### Selecting among crystals of space group P4/mmm by density of states near the Fermi level

Among 11 crystals of space group P4/mmm, the one with a density of states near the Fermi level of 0.585 states/eV per atom, within 0.010 states/eV per atom, was sought by calculating one candidate after another with TM in VASP.

For each candidate, the volume per atom is already known from previous calculations and is shown below.

| candidate | volume per atom (Å³) |
|---|---|
| AlNi2Cu | 11.11 |
| CuPd2Sn | 15.11 |
| Al2SbAs | 20.39 |
| AgPd2Sn | 16.45 |
| MnCd2 | 21.32 |
| LuAl2GaO6 | 9.72 |
| TaRuPb2O6 | 13.00 |
| AuPd2Sn | 16.54 |
| MnSi2 | 12.92 |
| AlCuPd2 | 13.44 |
| MnSn2 | 21.48 |

For crystals of space group P4/mmm, previous results indicate that the density of states near the Fermi level is mostly higher when the volume per atom is larger, and the search made use of this.

1. The first calculation, for TaRuPb2O6, gives a density of states near the Fermi level of 0.242 states/eV per atom.
2. To raise the value, the search moves to a larger volume per atom and takes MnCd2 (21.32 Å³), which gives 0.591 states/eV per atom.

The value is close enough to 0.585 states/eV per atom to identify this crystal as the one sought, after two runs.